Finding a desired density among crystals of space group P4/mmm

This search covers 10 crystals of space group P4/mmm. We seek a density of 3.67 g/cm³ within 0.30 g/cm³. Each candidate is calculated in turn with revPBE in GPAW.

Below, each candidate appears with its known mean atomic mass.

```json
[
  {"candidate": "AgHgO", "mean atomic mass (u)": 108.2},
  {"candidate": "Zr4Cu3Ir", "mean atomic mass (u)": 93.5},
  {"candidate": "CuRu", "mean atomic mass (u)": 82.3},
  {"candidate": "Ti4Cu3Ir", "mean atomic mass (u)": 71.8},
  {"candidate": "AgPt", "mean atomic mass (u)": 151.5},
  {"candidate": "TiTaC2", "mean atomic mass (u)": 63.2},
  {"candidate": "HfTiN2", "mean atomic mass (u)": 63.6},
  {"candidate": "ZrZn2Al", "mean atomic mass (u)": 62.2},
  {"candidate": "NiRu", "mean atomic mass (u)": 79.9},
  {"candidate": "Sc2PCl3", "mean atomic mass (u)": 37.9}
]
```

Among crystals of space group P4/mmm, those with a higher mean atomic mass mostly have a higher density, according to earlier results. The search uses this trend.

The search begins with AgHgO, which gives 9.18 g/cm³. Too high, so a crystal with a lower mean atomic mass is tried: ZrZn2Al, at 62.2 u, which gives 6.03 g/cm³. Since the value is too high, we try Sc2PCl3. Its mean atomic mass of 37.9 u is lower. The result is 2.68 g/cm³. The search found no matching crystal. Judging by the results and the guiding rule, the wanted mean atomic mass lies between 37.9 u and 62.2 u. The untried candidates all fall outside these limits. Of the computed crystals, Sc2PCl3 came nearest, at 2.68 g/cm³.